The question is which biaxial strain in the (001) plane gives Cd6SeS5 (Cm) a minimum direct gap of 0.914 eV, to within 0.001 eV, and it is answered by PBEsol calculations in VASP 6.6.1. Here the available settings are 0, +1, +2 and +3 %, and results exist for no others.

A first calculation at +2 % yields 0.855 eV. That lies below the target. To learn which way to move, we add a run at +1 %, which gives 0.914 eV. This is within the tolerance, so the search ends here after two runs.